At which biaxial strain in the (0001) plane does ZrSn4Se2S8 (P3m1) have a band gap of 0.653 eV? Tolerance 0.008 eV. Runs use rev-vdW-DF2 in Quantum ESPRESSO. Note on geometry. Relaxed earlier with PBE+D3(BJ), a different method. The available settings are 0, +0.5, +1 and +1.5 %. Nothing in between can be run.

Run 1, at 0 %, gives 0.493 eV.

The first run used the setting at one end of the range. Its value was too low. Only settings on one side are left, so +1 % is next. It gives 0.627 eV.

Step helped, but too small. Continued to +1.5 %. Value: 0.654 eV.

This meets the target of 0.653 eV. Done after three runs.

All runs so far, in the order they were made:

| strain (%) | band gap (eV) |
|---|---|
| 0 | 0.493 |
| 1 | 0.627 |
| 1.5 | 0.654 |